For MnCr4FeS8 (F-43m), the task is to tune the strain along [110] under uniaxial stress until the mean nearest-neighbour distance is 2.3405 Å to within 0.0009 Å. The calculations were done with SevenNet-0 in SevenNet. For reference, the setup only allows runs at -3, -2, -1 and 0 %.

Starting at 0 %, the result is 2.3517 Å. As the value is too high and stretching a crystal usually moves its atoms apart, the search shifts to −2 %. That run gave 2.3399 Å. This one is inside the tolerance, which ends the search. Between the calculated settings, interpolation puts exactly 2.3405 Å at around −1.90 %.